Calculations with PET-OMat-S (UPET 0.3.1) were used to establish which pressure brings the maximum zone-centre phonon frequency without LO shift of SiO2 (P4_12_12) to 1149.5 cm⁻¹, with a tolerance of 3.0 cm⁻¹. Only the settings 0, 1.5, 3 and 6 GPa were accessible in the calculations.

The first run, at 0 GPa, gives 1176.0 cm⁻¹. Here the opening run sat at a limit of the range and came out too high. The search therefore turns to the remaining side, where 1.5 GPa gives 1157.4 cm⁻¹.

The last step went in the right direction but not far enough, so the next run is at 3 GPa, which gives 1142.4 cm⁻¹. Although 1149.5 cm⁻¹ falls between the results for the neighbouring settings 1.5 GPa and 3 GPa, neither comes within the tolerance. Of the two, 3 GPa is closer, giving 1142.4 cm⁻¹. Interpolating linearly between them places the target at about 2.3 GPa.

For reference, the runs discussed above are summarized below in chronological order.

```
pressure (GPa)  max. phonon at Γ, no LO shift (cm⁻¹)
0                                             1176.0
1.5                                           1157.4
3                                             1142.4
```